The aim is to find the biaxial strain in the (001) plane at which the band gap of LaCuSeO (P4/nmm) reaches 1.355 eV, within 0.005 eV. Calculations with PBEsol in VASP 6.6.1 answer this. Only the settings 0, +1, +2 and +3 % were available for the runs.

The first run, at 0 %, gives 1.452 eV. Since the first setting lies at one end of the range, a result that is too high leaves only one side open. The search moves to +2 %. This run gives 1.394 eV. The last two runs suggest, on a straight line, a setting of about +3.3 %. The closest available choice is +3 %, which gives 1.356 eV. The tolerance is met, and the search stops after three runs.